Among 8 films with (110) faces, we look for one with an electron affinity of 0.87 eV, to within 0.10 eV. Candidates are calculated one after another with PBE+D3(BJ) in CP2K.

From earlier calculations, the candidates have the following band gaps:

| candidate | crystal structure | film | band gap (eV) |
|---|---|---|---|
| KF(110) | rock salt | 9.4 Å | 4.6 |
| In2Si2O7(110) | C2/m | 5.1 Å | 1.9 |
| Hg2TeSe(110) | Pmc2_1 | 11.6 Å | 0.4 |
| InAs(110) | zinc blende | 12.9 Å | 0.5 |
| RbKIBr(110) | P4/mmm | 10.6 Å | 4.1 |
| GeSn(110) | zinc blende | 8.6 Å, H-capped | 0.7 |
| SiO2(110) | rutile | 11.9 Å | 3.8 |
| Ga5As2P3(110) | – | 10 Å, As at the surface | 0.8 |

Guide for the search: in earlier results for films with (110) faces, a larger band gap mostly came with a smaller electron affinity. The first candidate is GeSn(110), with an electron affinity of 3.80 eV. The value exceeds the target. A crystal with a larger band gap is next, SiO2(110) with 3.8 eV, and it gives 4.27 eV. Against the rule of thumb, SiO2(110) moved the value away from the target. The band gap alone does not decide the outcome. To bring the value down, we pick a crystal with a larger band gap, KF(110) at 4.6 eV. It gives 0.94 eV. This crystal is the one sought, and the search ends.